**Screening of crystals that contain magnesium for a target effective hole mass**

The task is to find, among 9 crystals that contain magnesium, one with an effective hole mass of 2.0 mₑ within 0.1 mₑ. Candidates are calculated one by one with PBE in CP2K 2026.2.

The table gives the band gap of the candidates, known from earlier calculations.

| candidate | structure | band gap (eV) |
|---|---|---|
| MgSnO3 | R-3 | 2.289 |
| MgZn2Ge3O6 | P3m1 | 0.512 |
| Mg5ZnSe6 | Cmmm | 0.537 |
| MgZn3Se4 | I-42m | 1.377 |
| CaMgWMoO8 | I-4 | 3.148 |
| Mg4HfN4 | P-43m | 2.092 |
| Mg3Zn2S5 | Immm | 1.204 |
| Mg3Te2S | I-4m2 | 1.870 |
| MgHfSi2O7 | C2 | 4.951 |

Earlier results for crystals that contain magnesium show that those with a larger band gap mostly have a larger effective hole mass. This guides the choice among the candidates.

The calculation for Mg3Zn2S5 comes first and yields 0.7 mₑ.

The value is too low. With a larger band gap of 3.148 eV, CaMgWMoO8 is next and gives 2.1 mₑ.

The result lies within the tolerance, so this crystal is the one sought. The search took two runs.